We search 12 crystals of space group R-3 for a band gap of 2.049 eV, allowing a tolerance of 0.200 eV. Each candidate is treated individually with VASP 6.6.1 at the SCAN level. The crystal structures entering these calculations had been optimized with PBEsol. The candidates and their known mean atomic mass are listed as follows.

| candidate | mean atomic mass (u) |
|---|---|
| Ba2BiSbO6 | 70 |
| MgGeS3 | 39 |
| TaNbAg2O6 | 59 |
| Li8ZrO6 | 16 |
| Li8SnO6 | 18 |
| TiAlO3 | 25 |
| AlCoO3 | 27 |
| AlInTe3 | 105 |
| AlInS3 | 48 |
| ZrMnO3 | 39 |
| AlInSe3 | 76 |
| MgGeO3 | 29 |

For crystals of space group R-3, prior data suggest that the mean atomic mass and the band gap move in opposite directions: a higher mean atomic mass mostly coincides with a smaller band gap. This relation is used to guide the search.

1. We begin with Li8SnO6, for which the band gap comes out as 4.713 eV.
2. The result being too high, the search proceeds to TaNbAg2O6, whose mean atomic mass of 59 u is higher. It returns 1.703 eV.
3. A straight line through the last two results places the target at a mean atomic mass of about 54 u. Among the remaining candidates, AlInS3 (48 u) comes closest and gives 2.101 eV.

This crystal is therefore the one sought, and the search ends after three runs.